Selection of a crystal with a given defect formation energy from a set of point defects in crystals that contain zinc

The task is to identify which of 12 point defects in crystals that contain zinc has a defect formation energy of 4.09 eV within 0.10 eV. Candidates are calculated one after another with PET-MAD-S 1.6, using UPET 0.3.1. The maximum shift of a host atom of each candidate, known from earlier calculations, is listed in the following table.

```json
[
  {"candidate": "ZnGeAs2", "crystal structure": "I-42d", "defect": "Ge vacancy, cell of 31 atoms", "max. shift of a host atom (Å)": 0.133},
  {"candidate": "Zn3SeS2", "crystal structure": "P3m1", "defect": "Se vacancy (site 1 of 2), cell of 35 atoms", "max. shift of a host atom (Å)": 0.565},
  {"candidate": "Mg5ZnCdSe7", "crystal structure": "Imm2", "defect": "Se vacancy (site 2 of 7), cell of 27 atoms", "max. shift of a host atom (Å)": 1.052},
  {"candidate": "ZnHg2Te3", "crystal structure": "C2", "defect": "Hg-on-Zn antisite, −2% biaxial strain in the (100) plane, cell of 24 atoms", "max. shift of a host atom (Å)": 0.201},
  {"candidate": "ZnS", "crystal structure": "R3m", "defect": "S vacancy (site 3 of 5), cell of 39 atoms", "max. shift of a host atom (Å)": 0.602},
  {"candidate": "ZnGeSb2", "crystal structure": "I-42d", "defect": "Zn vacancy, cell of 31 atoms", "max. shift of a host atom (Å)": 0.272},
  {"candidate": "ZnSnAs2", "crystal structure": "R3m", "defect": "As-on-Zn antisite, cell of 28 atoms", "max. shift of a host atom (Å)": 0.164},
  {"candidate": "CdZnS2", "crystal structure": "P6_3mc", "defect": "Cd-on-Zn antisite, cell of 32 atoms", "max. shift of a host atom (Å)": 0.179},
  {"candidate": "MgZnO2", "crystal structure": "P3m1", "defect": "Mg-on-Zn antisite (site 1 of 2), cell of 32 atoms", "max. shift of a host atom (Å)": 0.037},
  {"candidate": "Zr6ZnSb2", "crystal structure": "P-62m", "defect": "Zr vacancy (11-fold site), cell of 26 atoms", "max. shift of a host atom (Å)": 0.106},
  {"candidate": "CaHfZnIr", "crystal structure": "F-43m", "defect": "Zn-on-Hf antisite, cell of 32 atoms", "max. shift of a host atom (Å)": 0.128},
  {"candidate": "Zn2SeS", "crystal structure": "P-4m2", "defect": "Se vacancy, cell of 31 atoms", "max. shift of a host atom (Å)": 0.720}
]
```

In earlier results for point defects in crystals that contain zinc, the maximum shift of a host atom and the defect formation energy mostly increase together. This relation, limited to point defects in crystals that contain zinc, served as a guide in the search.

A first calculation is performed for the Ge vacancy in ZnGeAs2 and yields a defect formation energy of 3.32 eV.

This result is too low, so a crystal with a larger maximum shift of a host atom is taken next: the Zn vacancy in ZnGeSb2, with a maximum shift of a host atom of 0.272 Å. It gives 1.45 eV.

Against the expected tendency, the Zn vacancy in ZnGeSb2 gives a value further from the target, so the maximum shift of a host atom cannot be the sole criterion. Further calculations are performed. As the value falls short of the target, a candidate with a larger maximum shift of a host atom is chosen, namely the S vacancy in ZnS (0.602 Å), which yields 4.03 eV.

As this value lies within the tolerance of the target, the search among the crystals was concluded with this candidate.